### Maximum zone-centre phonon frequency without LO shift among crystals of two elements

The question here is which of 16 crystals of two elements reaches a maximum zone-centre phonon frequency without LO shift of 366 cm⁻¹, give or take 20 cm⁻¹. We calculated the maximum zone-centre phonon frequency without LO shift one candidate at a time, using BEEF-vdW in VASP. The known mean atomic mass values of the candidates are these:

```
candidate           mean atomic mass (u)
ZrSe (WC type)                      85.1
LaSi2 (I4_1/amd)                    65.0
TaRh (P4/mmm)                      141.9
TiPd (Pmma)                         77.1
TiCu3 (Cu3Au type)                  59.6
TaAl3 (I4/mmm)                      65.5
TaCu2 (P6/mmm)                     102.7
VO2 (P4_2/mnm)                      27.6
TiSe (WC type)                      63.4
VSe (WC type)                       65.0
Hf3Pd5 (P4/mmm)                    133.4
CrNi4 (I4/m)                        57.4
Pd3Pt (Cu3Au type)                 128.6
SnO2 (rutile)                       50.2
VMo (CsCl type)                     73.4
Cu2Ir (CdI2 type)                  106.4
```

Our choice was guided by earlier results for crystals of two elements, where those with a higher mean atomic mass mostly have a lower maximum zone-centre phonon frequency without LO shift. For VO2, our first candidate, we get a maximum zone-centre phonon frequency without LO shift of 654 cm⁻¹. This is too high, so next we tried a crystal with a higher mean atomic mass: ZrSe, whose mean atomic mass is 85.1 u. It gives 228 cm⁻¹. Following a straight line through the last two points, the target should be at a mean atomic mass of roughly 66.5 u. TaAl3 (65.5 u) is the closest remaining candidate, and it gives 352 cm⁻¹. That is close enough, so this is the one.